Reaching a set lattice parameter a in ZrGeO4 (Cmmm) by changing the pressure

The question is at which pressure the lattice parameter a of ZrGeO4 (Cmmm) reaches 6.505 Å, within 0.003 Å. We answer it with PBEsol calculations in Quantum ESPRESSO 7.5. Only 0, 1.5, 3, 4.5 and 6 GPa are possible settings for a run here.

The first calculation is at 0 GPa, and it gives 6.540 Å.

The current value is too high, and pressure usually shortens the lattice parameters. So the next run uses 1.5 GPa. The result is 6.523 Å.

From the last two runs, a straight line gives about 3.1 GPa. Closest available is 3 GPa, which gives 6.507 Å.

The result matches 6.505 Å within the tolerance, which ends the search after three runs.